We require the biaxial strain in the (001) plane that brings the strain normal to the plane of Ta2NbCN2 (Imm2) to 1.0 % (tolerance 0.2 %). Runs were made with VASP 6.6.1 at the PBE level. For this study, calculations are possible at -2, -1, +1 and +2 % and at no other setting.

We began at +1 %, which gives -0.7 %. Because a crystal that is stretched in a plane usually gets thinner across it, a value that is too low points towards -1 %. That setting is run next and yields 0.7 %. Still short of the target, though moving towards it. At -2 %, further on, the result is 1.5 %. No setting meets the tolerance. The target of 1.0 % lies between the results for -2 % and -1 %, which are neighbouring settings, but neither is close enough. The nearer is -1 %, at 0.7 %. A straight line between the two results reaches the target at about -1.4 %.